This entry searches 12 crystals that contain mercury for a shear modulus of 29.2 GPa within 0.7 GPa, calculating one candidate at a time by MACE-MPA-0 in MACE 0.3.16.

The following table collects the formation energies of the candidates, taken from earlier calculations.

| candidate | formation energy (eV/atom) |
|---|---|
| Zn2HgS3 (P3m1) | -0.56 |
| Cd4HgTe3S2 (Cm) | -0.45 |
| Hg7Se5S2 (R3m) | -0.19 |
| MgZn2HgSe2S2 (Ima2) | -0.72 |
| MgHg3S3O (P3m1) | -0.54 |
| Al4FeHgSe8 (F-43m) | -0.63 |
| Mn2NiHg3 (P4/mmm) | 0.27 |
| HgGeSb2 (R3m) | 0.15 |
| Cs2Y2Hg2Se3S3 (Cm) | -1.27 |
| Al2In2CdHgO8 (Pm) | -1.90 |
| Hf2ZnHgO6 (R3) | -2.53 |
| Cd2Hg2SeS3 (P3m1) | -0.40 |

I choose candidates with the help of earlier results for crystals that contain mercury: in these, the formation energy and the shear modulus mostly move in opposite directions, so a higher formation energy points to a lower shear modulus.

I start with Zn2HgS3 and obtain 23.0 GPa. The value falls short of the target. Next comes Cs2Y2Hg2Se3S3, with a lower formation energy of -1.27 eV/atom, and it gives 12.3 GPa. With Cs2Y2Hg2Se3S3 the value moved the wrong way, which shows that formation energy is not the only factor. I carry on. To bring the value up I take Hf2ZnHgO6, whose formation energy of -2.53 eV/atom is lower. It yields 29.1 GPa. The search is complete after three runs, since this is the crystal sought.